I look for the pressure that gives Al2GaBN4 (P3m1) a minimum direct gap of 5.145 eV, within 0.020 eV. Method: HSE06@PBE, run in GPAW. All structures had been relaxed with PBEsol first. Only 0, 3, 6, 9 and 12 GPa can be computed, so I stay with those.

The first run, at 3 GPa, gives 4.956 eV.
The result is too low. With only one point I do not know which way to move, so I run 0 GPa: 4.854 eV.
The last two points, joined by a straight line, put the target near 8.6 GPa. Closest available: 9 GPa. It gives 5.145 eV.
This result is within the tolerance, so no further runs are needed.